Selecting a crystal with a set shear modulus from crystals that contain magnesium

Task: find which of 10 crystals that contain magnesium has a shear modulus of 39.1 GPa, within 2.0 GPa. The shear modulus is calculated for one candidate at a time with PBEsol in VASP 6.6.1. From earlier calculations, the candidates have the following values of formation energy:

| candidate | structure | formation energy (eV/atom) |
|---|---|---|
| MgHfZnSnO6 | R3 | -2.46 |
| LiMg2Pt | Heusler | -0.60 |
| MgHgSe2 | P-4m2 | -0.70 |
| MgCdHgTe3 | P3m1 | -0.44 |
| Mg3ZnCd2Te6 | Cm | -0.60 |
| MgCd3Te2SeS | Pmm2 | -0.61 |
| Mg2Cd2SeS3 | Amm2 | -0.98 |
| Mg2GaIn3O8 | R-3m | -2.02 |
| MgZnW2O8 | P2 | -2.26 |
| MgZn5O6 | P31m | -1.70 |

In earlier results on crystals that contain magnesium, formation energies and shear moduli mostly move in opposite directions, a higher formation energy going with a lower shear modulus. The search relies on this.

Run 1: MgCd3Te2SeS, giving 14.4 GPa. Too low. A candidate with a lower formation energy is next, MgZn5O6 (-1.70 eV/atom), which gives 40.3 GPa. This is the crystal being looked for. The search ends after two runs.